### Finding a crystal with a given Debye temperature among crystals that contain caesium

The search covers 10 crystals that contain caesium, with the goal of a Debye temperature of 360.3 K within 9.0 K. One candidate at a time is calculated with SevenNet-0, run in SevenNet. The table below gives the volume per atom of each candidate, taken from earlier calculations.

| candidate | structure | volume per atom (Å³) |
|---|---|---|
| CsLaGe2O6 | P4/mmm | 12.271 |
| CsCdI3 | cubic perovskite | 44.090 |
| Cs2ClF | R-3m | 35.553 |
| CsLaPb2O6 | P4/mmm | 16.153 |
| Cs3KP2O6F2 | Pmn2_1 | 20.773 |
| CsNbSe3 | cubic perovskite | 28.332 |
| CsBaH3 | cubic perovskite | 26.590 |
| Cs2BaV4O12 | P4/mmm | 20.799 |
| Cs2Sn2BrCl5 | I4/mmm | 36.663 |
| CsRb3H2Br2 | I4/mmm | 41.590 |

In earlier results for crystals that contain caesium, candidates with a larger volume per atom have mostly had a lower Debye temperature. This is used here to narrow the choice. For CsBaH3, the first candidate, the result is 185.8 K. The value is below the target. The next candidate therefore has a smaller volume per atom: CsLaGe2O6, at 12.271 Å³, gives 512.2 K. Joining the last two results with a straight line points to a volume per atom of about 18.935 Å³. Among those still untried, Cs3KP2O6F2 (20.773 Å³) is nearest, and its result is 196.9 K. A straight line through the last two results puts the target at a volume per atom of about 16.367 Å³. Of the crystals left, CsLaPb2O6 comes nearest (16.153 Å³), and it gives 342.4 K. What the results and the search rule suggest is a crystal with a volume per atom from 12.271 Å³ to 16.153 Å³. No candidate that has not yet been tried lies in that interval. The search is therefore closed after four runs without a match, and the closest value reached was that of CsLaPb2O6, at 342.4 K.